At what strain along [111] under uniaxial stress does the Fermi velocity of CoSi2 (fluorite) reach 7.453 ×10⁵ m/s, within 0.006 ×10⁵ m/s? We answer this with calculations using WC in FLEUR MaX-R8.1. These calculations start from structures that had already been relaxed with r2SCAN. Only the following settings are available for runs: -3, -2, -1 and 0 %.

Starting at −3 %, we find 7.395 ×10⁵ m/s.

An initial calculation at the limit of the range gave a value below the target. Only settings in one direction are therefore left, and −2 % follows with 7.450 ×10⁵ m/s.

That is within the tolerance, and the search is complete.